The aim is to find which of 10 crystals that contain oxygen has a mean nearest-neighbour distance of 1.888 Å, within 0.010 Å. The mean nearest-neighbour distance is calculated for one candidate at a time with PET-MAD-S 1.6+D3(BJ) in UPET 0.3.1.

The candidates and their known mean atomic mass are listed below.

| candidate | mean atomic mass (u) |
|---|---|
| InAgW2O8 (P2/c) | 59.9 |
| LuYV2O8 (I-4m2) | 41.1 |
| MgCdW2O8 (P2) | 52.7 |
| Sr2ZnTeO6 (C2/m) | 46.4 |
| H15C14SO (P-1) | 7.5 |
| CdSnO3 (R32) | 55.8 |
| AlGaO3 (R3m) | 28.9 |
| HfSiO4 (I-4m2) | 45.1 |
| ZnO (wurtzite) | 40.7 |
| MgSn5O6 (P4mm) | 59.5 |

Among crystals that contain oxygen, earlier calculations indicate that those with a higher mean atomic mass generally also have a larger mean nearest-neighbour distance, and the selection was made on this basis. The search begins with HfSiO4, which gives 1.824 Å. Since the result is too low, MgCdW2O8 is chosen next for its higher mean atomic mass of 52.7 u. Its calculated value is 1.885 Å. Its value lies within the tolerance, and it is thus the crystal sought.